**Finding the strain along [110] under uniaxial stress that gives MgZnSi2As4 (I-4) the wanted volume per atom**

The question here is what strain along [110] under uniaxial stress brings the volume per atom of MgZnSi2As4 (I-4) to 23.14 Å³, to within 0.01 Å³. Calculations with MACE-MPA-0 in MACE answer it. The settings we could run are -3.6, -2.4, -1.2 and 0 %. Nothing in between was computed.

Run 1 at 0 % comes out at 23.21 Å³.

Stretching a crystal usually gives it more volume. Given that the value is too high, −1.2 % is the sensible next setting, and it gives 23.14 Å³.

That is within the tolerance, so the search stops here.